Which of the crystals with the rock-salt structure that contain tellurium has the wanted density of states near the Fermi level

This entry searches 10 crystals with the rock-salt structure that contain tellurium for one whose density of states near the Fermi level is 0.29 states/eV per atom to within 0.02 states/eV per atom. Candidates are calculated one after another with r2SCAN, using the unnamed code. Earlier calculations have already provided the mean nearest-neighbour distance of every candidate, summarised in the table that follows.

| candidate | mean nearest-neighbour distance (Å) |
|---|---|
| GaTe | 2.93 |
| LaTe | 3.25 |
| NdTe | 3.22 |
| YTe | 3.08 |
| CdTe | 3.04 |
| ThTe | 3.16 |
| YbTe | 3.14 |
| BeTe | 2.68 |
| HgTe | 3.05 |
| InTe | 3.11 |

The choice is guided by earlier results for crystals with the rock-salt structure that contain tellurium, in which the mean nearest-neighbour distance and the density of states near the Fermi level mostly rise together.

First to be calculated is ThTe, which comes out at 0.84 states/eV per atom.

As the result is too high, the search moves to a smaller mean nearest-neighbour distance and takes GaTe (2.93 Å), which comes out at 0.39 states/eV per atom.

The value is too high, which points to a smaller mean nearest-neighbour distance. The next choice, BeTe at 2.68 Å, yields 0.28 states/eV per atom.

With this the result falls inside the tolerance, which identifies the crystal that was looked for.